The question is this. At which pressure does the density of GaBiTeSe2 (P3m1) reach 7.187 g/cm³, within 0.010 g/cm³? Calculations with rev-vdW-DF2 in VASP will answer it. The choice of setting is limited. A run can be made at 0, 0.5, 1 and 1.5 GPa only.

We begin at 0 GPa. The result is 6.923 g/cm³.

So far the result is too low. It is known that pressure raises the density. The search therefore moves to 1 GPa. The value there is 7.103 g/cm³.

A straight line through the last two runs reaches the target at about 1.47 GPa. The nearest available setting is 1.5 GPa. It gives 7.181 g/cm³.

This lies within the tolerance of the target, so the search ends.

For reference, the runs are listed below in the order in which they were made.

| pressure (GPa) | density (g/cm³) |
|---|---|
| 0 | 6.923 |
| 1 | 7.103 |
| 1.5 | 7.181 |